# Finding the biaxial strain in the (0001) plane that gives Al3GaS6 (R3) a chosen mean nearest-neighbour distance

At which biaxial strain in the (0001) plane does the mean nearest-neighbour distance of Al3GaS6 (R3) come to 2.419 Å? The tolerance is 0.002 Å. To answer this, I ran PBE calculations in VASP 6.6.1. The calculations can only be done at -0.8, 0, +0.8 and +1.6 %.

A first run is made at 0 %. It gives 2.395 Å. So far the result is too low. Since stretching a crystal usually moves its atoms apart, the next setting should be +1.6 %. The run with +1.6 % gives 2.419 Å. This meets the target of 2.419 Å. The answer is +1.6 %, with 2.419 Å. It took two runs in total.